## Adjusting pressure to reach a chosen mean nearest-neighbour distance for TiTa2Nb2Ru5 (P4/mmm)

Runs with SevenNet-0 in SevenNet are used to pin down the pressure at which the mean nearest-neighbour distance of TiTa2Nb2Ru5 (P4/mmm) equals 2.7029 Å, to within 0.0008 Å. We can run at 0, 2.5, 5 and 7.5 GPa and at no other settings.

First run at 0 GPa: 2.7075 Å.

Because pressure usually brings the atoms closer together, and the current value is too high, 2.5 GPa is the setting to try next. It gives 2.7023 Å.

This meets the target of 2.7029 Å to within the tolerance, and the search ends.

Between the runs, an interpolation puts the exact value of 2.7029 Å at about 2.21 GPa.